## Which of the crystals that contain vanadium has the wanted net spin moment per atom

Which crystal, of 12 crystals that contain vanadium, reaches a net spin moment per atom of 0.151 μB, within 0.020 μB? Candidates are calculated singly with rVV10 in VASP.

Below is the density of states near the Fermi level for each candidate, as found in earlier calculations.

| candidate | structure | DOS within 0.2 eV of the Fermi level (states/eV per atom) |
|---|---|---|
| VCr2Te4Se2 | C2/m | 0.5 |
| VMoBr6 | P-31m | 0.6 |
| V2Pb2Te5 | P-3m1 | 0.8 |
| HfVN2 | R3m | 0.6 |
| Ti2VSe2S4 | P3m1 | 0.3 |
| VS2 | CdI2 type | 0.6 |
| VFeSe2S2 | P-6m2 | 0.6 |
| VSe2 | P-3m1 | 0.5 |
| VPtTe4 | P2/m | 0.6 |
| VPtSe2S2 | C2/m | 0.4 |
| VMoCl6 | P-31m | 0.6 |
| VMoI6 | P-31m | 0.6 |

The choice is guided by earlier results for crystals that contain vanadium: where the density of states near the Fermi level is higher, the net spin moment per atom is mostly larger as well. The first candidate is VSe2, with a net spin moment per atom of 0.258 μB. The result exceeds the target, so a crystal with a lower density of states near the Fermi level follows. VPtSe2S2, with 0.4 states/eV per atom, gives 0.193 μB. Linear estimate: a density of states near the Fermi level of about 0.3 states/eV per atom. Nearest remaining candidate: Ti2VSe2S4, at 0.3 states/eV per atom. Result: 0.114 μB. The search for 0.151 μB ends without a match. Results so far and the search rule point to a density of states near the Fermi level between 0.3 states/eV per atom and 0.4 states/eV per atom. None of the remaining candidates lies there. Of all three runs, the one for Ti2VSe2S4 came closest, at 0.114 μB.